**Picking out one of the crystals of space group P-4m2 that contain sulfur with a given Young's modulus**

Which of these 10 crystals of space group P-4m2 that contain sulfur has a Young's modulus of 34.7 GPa, give or take 1.0 GPa? We go through them one by one, computing the Young's modulus with PET-MAD-S 1.6 in UPET.

Each candidate's formation energy is already known from earlier calculations, and the table below lists them:

| candidate | formation energy (eV/atom) |
|---|---|
| BeHgS2 | -0.67 |
| Zn6Te5S | -0.64 |
| Hg6Te5S | -0.20 |
| Hg4Te3S | -0.20 |
| Hg2SeS | -0.24 |
| Cd6Te5S | -0.61 |
| Cd2SeS | -0.79 |
| CuInS2 | -0.66 |
| Cd4TeSeS2 | -0.73 |
| MgHgS2 | -0.94 |

Among earlier results for crystals of space group P-4m2 that contain sulfur, those with a higher formation energy mostly have a lower Young's modulus, so that is what guides the choice here.

Beginning with MgHgS2, we get a Young's modulus of 45.3 GPa.

The result is too high, so a crystal with a higher formation energy comes next: Cd2SeS, with a formation energy of -0.79 eV/atom. It gives 41.1 GPa.

The linear estimate from the last two results is a formation energy of about -0.56 eV/atom. Of those left, Cd6Te5S is nearest, with -0.61 eV/atom, and it comes out at 36.5 GPa.

The value lies above the target. A crystal with a higher formation energy should help, so Hg2SeS (-0.24 eV/atom) is next, giving 36.5 GPa.

We're above the target, so we pick Hg6Te5S, whose formation energy of -0.20 eV/atom is higher. That gives 34.6 GPa.

That settles it: this crystal is the one we were looking for.